Using PBEsol in VASP 6.6.1, we search for the share of Ga replaced by Al at which the band gap of Ga4As3P (Amm2) equals 0.787 eV within 0.020 eV. The settings you can choose from are 0, 12.5, 50, 87.5 and 100 %, and nothing in between can be run.

The first run, at 0 %, gives 0.697 eV. Our first run sat at the end of the range of settings, and its value came out too low. Only settings on one side remain, so we try 50 % next, which gives 1.111 eV.

A straight line through the last two runs reaches the target at about 11 %. The nearest available setting is 12.5 %, which gives 0.785 eV. The result is within the tolerance, and the search is finished after three runs.